# What biaxial strain in the (0001) plane gives HfMoN2 (P-6m2) the wanted density

I search for the biaxial strain in the (0001) plane that gives HfMoN2 (P-6m2) a density of 10.539 g/cm³ (tolerance 0.030 g/cm³), calculating with PBE in VASP 6.6.1. My calculations are restricted to -4.5, -3, -1.5 and 0 %, so the answer has to come from those runs.

Run 1, at 0 %, gives 9.883 g/cm³. The last result is too low, and stretching a crystal usually lowers its density. I therefore chose -3 % as the next setting. Result: 10.357 g/cm³. From a straight line through the last two runs the target should lie at about -4.2 %. At -4.5 %, the closest I can use, I get 10.546 g/cm³. That is inside the tolerance, and I need no further runs.